The share of As replaced by P giving a formation energy of −0.2238 eV/atom ± 0.0040 eV/atom for ZnGeAs2 (I-42d) is sought. Runs are made with PET-OMat-S in UPET 0.3.1. The available settings are limited to 0, 25, 50, 75 and 100 %.

The search begins at 25 %, which gives −0.1684 eV/atom. Above target. To learn the direction, 75 % is tried next: −0.2037 eV/atom. Further in the same direction, at 100 %, a value of −0.2264 eV/atom is found. This falls within the tolerance, so no further settings were tried.